### Determination of the share of Pt replaced by Pd required for a target density in PtSi (Pnma)

Calculations at the r2SCAN level with the unnamed code were used to find the share of Pt replaced by Pd for which the density of PtSi (Pnma) equals 7.6 g/cm³ to within 0.2 g/cm³. Runs can be performed only at the settings 0, 25, 50, 75 and 100 %, and no intermediate values are accessible.

A first run at 0 % gave 12.3 g/cm³. The first run sat at the edge of the available settings and exceeded the target. The search therefore moved inward to 25 %, where the result was 11.1 g/cm³. The target is reached at about 98 % according to a straight line through the last two results. At 100 %, the closest available setting, 7.6 g/cm³ was found. This is within the tolerance, and the search was therefore ended.